Which of 14 crystals of space group F-43m that contain oxygen has a band gap of 3.025 eV, within 0.200 eV? The band gap is calculated with LDA in SIESTA, one candidate at a time.

Earlier calculations give the formation energy of each candidate, listed in the table below.

| candidate | formation energy (eV/atom) |
|---|---|
| Ag8SO3 | -0.03 |
| BaSiSO6 | -1.85 |
| Mg4HfSiO8 | -3.35 |
| ZnGa4CdO8 | -2.08 |
| BaSrScTaO6 | -3.73 |
| BeSO4 | -2.02 |
| HgSO4 | -1.04 |
| SiGeO4 | -2.21 |
| ZrSiO4 | -3.22 |
| SiSn6O8 | -1.84 |
| CuSO4 | -1.10 |
| Mg4SiSnO8 | -2.92 |
| BaSnSO6 | -1.70 |
| ZnSO4 | -1.56 |

To pick the next candidate, we use a trend seen in earlier results for crystals of space group F-43m that contain oxygen: a higher formation energy mostly comes with a smaller band gap. The search begins with BaSnSO6, whose band gap is 0.000 eV. With the value below the target, ZrSiO4 is chosen for its lower formation energy of -3.22 eV/atom. It yields 5.208 eV. The last two results, joined by a straight line, point to a formation energy of about -2.58 eV/atom. Of those left, Mg4SiSnO8 with -2.92 eV/atom is nearest. It yields 3.186 eV. The search among the candidates therefore ends with this crystal, whose result lies within the tolerance.